In this example we want to find the strain along [010] under uniaxial stress at which the mean nearest-neighbour distance of AlGaInP3 (Cm) comes to 2.4000 Å, within 0.0020 Å. We answer this with calculations using PBE in Quantum ESPRESSO. Only -4.5, -3, -1.5 and 0 % are available as settings for the runs, and any answer must be chosen from among them.

We begin with a first run at 0 %, which gives 2.4101 Å. Because the current value is too high, we need to push it the other way. Here a basic physical fact helps: stretching a crystal usually moves its atoms apart. Following it, we choose -3 % and obtain 2.4036 Å.

Using a straight line through the last two points, we estimate that the target lies at about -4.7 %. The run at -4.5 %, the nearest available setting, yields 2.3954 Å. The target 2.4000 Å lies between the results for -4.5 % and -3 %, which are neighbouring settings, yet neither result falls within the tolerance. The closer of the two is -3 %, with 2.4036 Å. A straight line between the two results would reach the target at about -3.7 %.